**How pressure controls the density of TaPtIrW (Pmm2)**

At what pressure does the density of TaPtIrW (Pmm2) reach 19.94 g/cm³, within 0.04 g/cm³? Calculations with SevenNet-0 in SevenNet 0.13.0 answer this. The choice of settings is fixed. Calculations can be done at 0, 4, 8 and 12 GPa, and at no other values.

At 0 GPa, the first run gives 19.67 g/cm³. We know that pressure raises the density. The current value is too low. This points to 8 GPa as the next setting. The result is 20.19 g/cm³. Next comes a linear estimate. The last two runs point to about 4.2 GPa. At 4 GPa, the closest setting, the result is 19.94 g/cm³. It meets the tolerance. In total the search took three runs.